# Adjusting biaxial strain in the (0001) plane to reach a chosen density in FeCoSi4 (R-3m)

Goal: a density of 4.89 g/cm³ (within 0.01 g/cm³) for FeCoSi4 (R-3m), to be reached by adjusting the biaxial strain in the (0001) plane. All runs used PBEsol in GPAW. Only the settings -2.4, -1.2, 0, +1.2 and +2.4 % were available for runs.

Run 1 was made at 0 % and gave 4.95 g/cm³. Since the value was too high and stretching a crystal usually lowers its density, the setting was moved to +1.2 %. That run gave 4.89 g/cm³. The result lay within the tolerance, so the search stopped there.